Searching crystals of space group C2 for a given band gap

The question is which of these 11 crystals of space group C2 has a band gap of 0.887 eV, within 0.200 eV. The band gap is calculated with HSE06@PBE in GPAW, one candidate at a time. These runs start from structures that had already been relaxed with PBE.

The mean atomic mass is already known for every candidate and is listed below.

```
candidate      mean atomic mass (u)
GaAlAs2                          62
Si2SnO6                          30
CsRbGa2S4                        61
Te2Se                           111
LaLuTa2O8                        67
ZrSi2O6                          27
Si2CO6                           18
Si2SnS6                          41
Zr2GeO6                          39
Si2SnSe6                         72
Mg3ZnSi2Sn2N8                    34
```

In earlier results for crystals of space group C2, the mean atomic mass and the band gap mostly move in opposite directions. A higher mean atomic mass therefore points to a smaller band gap, and that guides the choice. The first candidate is CsRbGa2S4, with a band gap of 3.943 eV. The result is above the target, so I moved to a crystal with a higher mean atomic mass, namely Si2SnSe6 at 72 u. It gives 1.519 eV. Too high. The next candidate is Te2Se, whose mean atomic mass is higher at 111 u, and it gives 0.752 eV. That is within the tolerance, so this crystal is the one being looked for.